# LiMg2Pt (Heusler): matching a target density of states near the Fermi level by varying the thickness of a film with (110) faces

The task was to set the thickness of a film with (110) faces so that LiMg2Pt (Heusler) had a density of states near the Fermi level of 0.404 states/eV per atom, within 0.007 states/eV per atom. Calculations with r2SCAN in VASP answered it. We did not relax the structures here. That had been done earlier with PBEsol. Runs were possible only at 4.5, 6.8, 9 and 11.3 Å.

A first run at 6.8 Å came out at 0.422 states/eV per atom. This was too high. With one run only, the direction was unknown. A run at 9 Å gave 0.401 states/eV per atom. The result was close enough to the target of 0.404 states/eV per atom. The search ended after two runs.